For AsI3 (P-31m), we search for the number of layers that brings the ionisation energy to 5.993 eV. A result within 0.009 eV counts as a match. The method is PBE+D3(BJ), and the program is CP2K. The runs are limited to 1, 2, 3 and 4 layers.

The first run is at 3 layers. It gives 6.010 eV.

That is too high. To find out which way to go, we make a second run at 1 layer. The result is 6.159 eV.

The last step went the wrong way. So the next run is at 4 layers, on the other side. It gives 5.988 eV.

This result is within the tolerance. The search took three runs in total.